The band gap of BN (P-6m2) and the biaxial strain in the (0001) plane that delivers it

We set out to find which biaxial strain in the (0001) plane gives BN (P-6m2) a band gap of 4.229 eV, within 0.008 eV, by calculating with rev-vdW-DF2 in Quantum ESPRESSO 7.5. Any answer has to come from a short list, since runs are available at 0, +1, +2 and +3 % and nowhere in between.

The first run, at +3 %, gives 4.119 eV. The search began at an extreme setting, and the result came out too low. That leaves settings on one side only. Trying +1 % next gives 4.232 eV. This falls within the tolerance of the target, and the search ends after two runs. To hit 4.229 eV exactly, interpolation between the runs suggests a setting of about +1.05 %.